At which share of N replaced by As does the mean nearest-neighbour distance of BN (zinc blende) reach 1.7094 Å, within 0.0200 Å? This section answers the question with PBEsol0 calculations in VASP. Calculations are available only at 0, 25, 50, 75 and 100 %.

The initial run is made at 0 % and gives 1.5530 Å. A value that is too low at the extreme setting of the range leaves only one direction open. The search continued with 50 % and obtained 1.7626 Å. The target lies between the results at 0 % and 50 %, so the next run is made at 25 %, which lies between them. It gives 1.6774 Å. The search ends without a suitable setting. The target 1.7094 Å lies between the results for the neighbouring settings 25 % and 50 %, but neither falls within the tolerance. The closest is 25 %, with 1.6774 Å, and a straight line between the two results reaches the target at about 34 %.

For reference, the runs described above are listed below in the sequence in which they were made.

| share replaced (%) | mean nearest-neighbour distance (Å) |
|---|---|
| 0 | 1.5530 |
| 50 | 1.7626 |
| 25 | 1.6774 |